# ScSbSe3 (single layer): finding the biaxial strain in its plane that gives the wanted maximum zone-centre phonon frequency without LO shift

This report tracks a search: we vary the biaxial strain in its plane for ScSbSe3 (single layer) until its maximum zone-centre phonon frequency without LO shift reaches 266.5 cm⁻¹ within 0.8 cm⁻¹, calculating with r2SCAN in GPAW. At present the workflow accepts just the settings -0.8, 0, +0.8 and +1.6 %.

Our first run uses -0.8 % and returns 282.7 cm⁻¹. At the outermost setting the first run gives a value that is too high. The remaining candidates all lie on one side, and the next run, with +0.8 %, gives 271.9 cm⁻¹. A straight line through the last two runs reaches the target at about +1.60 %. The nearest available setting is +1.6 %, and it gives 266.4 cm⁻¹. That meets the tolerance, and the search for 266.5 cm⁻¹ ends here.